Which of 10 crystals of four elements has a density of 4.96 g/cm³? A deviation of up to 0.20 g/cm³ is accepted. The density is computed with PET-MAD-S 1.6+D3(BJ) in UPET, for one crystal after another.

For all candidates, the mean atomic mass is known in advance. It is listed in the following table.

| candidate | structure | mean atomic mass (u) |
|---|---|---|
| Al3Ga2InAs6 | Pm | 65.4 |
| GaInSeS | P-3m1 | 73.9 |
| ZrHf3Te3Se5 | Pm | 117.0 |
| Ti2Pt2SiGe | R3m | 97.8 |
| ZrTiPt2Si2 | Pmn2_1 | 97.6 |
| Mg2Zn2SeS3 | R3m | 44.3 |
| BiSb3Te4S2 | Cm | 114.9 |
| Al3Ga3WO12 | R3 | 35.0 |
| Rb2Ca2BrCl5 | Cmmm | 50.8 |
| BeIn2P2S | P-6m2 | 55.4 |

The choice of candidates is guided by earlier results for crystals of four elements. In these, the density is mostly higher when the mean atomic mass is higher.

The search starts with Rb2Ca2BrCl5. The result is 2.69 g/cm³.

The value falls short of the target. A crystal with a higher mean atomic mass is chosen next: GaInSeS, at 73.9 u. It gives 4.86 g/cm³.

This is the crystal the search was looking for. It was found after two runs.